**Reaching a wanted density in MgZnSn2O6 (R3) by adjusting the biaxial strain in the (11-20) plane**

We now ask at which biaxial strain in the (11-20) plane the density of MgZnSn2O6 (R3) reaches 5.873 g/cm³, to within 0.010 g/cm³, and we answer this with calculations using SevenNet-0 in SevenNet. In answering this, we are restricted to the settings at which a run can be made, namely 0, +1, +2 and +3 %.

We begin at +3 %, where the calculation yields 5.742 g/cm³. So far the result is too low. Physics tells us that stretching a crystal usually lowers its density, and following that hint we move to +1 %, where the value comes out at 5.873 g/cm³. That falls within the tolerance, so no further runs are needed, and the search is complete after two runs.